The question is which biaxial strain in the (001) plane brings the minimum direct gap of Li2TaNbO6 (C2) to 3.871 eV within 0.020 eV. It is answered by runs with PBE in VASP. Runs are possible only at -4.5, -3, -1.5 and 0 %.

The search begins at 0 %, which gives 3.913 eV. At the extreme setting of the first run, the value is too high. This leaves settings on one side only. The search moves to -1.5 %. It gives 3.871 eV. The result is close enough to the target. No further runs are needed.